Among 14 crystals that contain indium, one with a band gap of 0.79 eV, within 0.10 eV, is to be found. Candidates are calculated one at a time with r2SCAN in VASP. Relaxation of the structures was done earlier, with PBEsol, a different method.

The mean atomic mass of each candidate is already known and is listed below.

```
candidate	structure	mean atomic mass (u)
Zn2AlInO5	P6_3/mmc	39.2
AlGa2InP2N2	Pm	46.4
GaInP2	P-4m2	61.6
Al2In5As5P2	R3m	76.0
InNi2Bi	Pmn2_1	110.3
GaIn3Se4	I-42m	91.3
ScInO3	R32	41.6
InBSbN	P3m1	65.3
Cs2ScInH6	Fm-3m	43.2
In2BiSbSe4	C2/m	109.5
Sr3Zr3In2N2	P-4m2	79.4
Lu2GaInO6	P-6m2	63.0
Al5InSb6	C222	81.7
Ga2In3AsP4	Imm2	68.3
```

Among crystals that contain indium, a higher mean atomic mass has mostly gone with a smaller band gap in earlier results. The choice is guided by this.

The search starts with GaIn3Se4, for which a band gap of 0.00 eV is obtained. The result is too low, so a crystal with a lower mean atomic mass is taken next: Sr3Zr3In2N2, with 79.4 u. It gives 0.00 eV. The value lies below the target. A lower mean atomic mass is therefore sought, and Lu2GaInO6, at 63.0 u, gives 2.84 eV. A straight line through the last two points meets the target at a mean atomic mass of about 74.8 u. Al2In5As5P2 is taken as nearest, at 76.0 u, and gives 0.73 eV. With this, a crystal matching the target of 0.79 eV is identified. The search ends here.